Volume per atom of BaZrO3 (cubic perovskite) as a function of share of Ba replaced by Sr

To locate the share of Ba replaced by Sr that brings the volume per atom of BaZrO3 (cubic perovskite) to 15.01 Å³ (tolerance 0.03 Å³), we carried out a series of PBE calculations with VASP. Calculations are available only at the following settings: 0, 33.3, 66.7 and 100 %.

An initial calculation at 66.7 % yields 14.77 Å³.

This is too low, and since the direction of change is not yet known, a second run was made at 33.3 %. It gives 14.99 Å³. This agrees with the target of 15.01 Å³ within the tolerance, and the search ends after two runs.